The task is to find the thickness of a film with (101) faces at which the density of states near the Fermi level of Zr2Si (I4/mcm) reaches 0.851 states/eV per atom, within 0.010 states/eV per atom. PBE calculations in SIESTA 5.4.2 provide the answer. We relax all structures with PBEsol before these calculations. We can run calculations only at 4.1, 6.2, 8.2 and 10.3 Å.

The search begins at 6.2 Å, which gives 1.019 states/eV per atom.

Too high. Since one point does not fix the direction, a second run at 8.2 Å follows and yields 0.854 states/eV per atom. The result lies within the tolerance, which ends the search after two runs.